At what pressure is the volume per atom of LiSbO2 (P3m1) equal to 14.243 Å³, within 0.050 Å³? PBE+D3 calculations in Quantum ESPRESSO 7.5 give the answer. The search is limited to 0, 1, 2 and 4 GPa, as runs at other settings are not possible.

At 2 GPa the result is 14.664 Å³.

The value so far is too high. Since pressure lowers the volume per atom, the next setting is 4 GPa. It gives 14.223 Å³.

This meets the target of 14.243 Å³ within the tolerance, and the search ends after two runs.

Interpolation puts the exact value of 14.243 Å³ at about 3.91 GPa.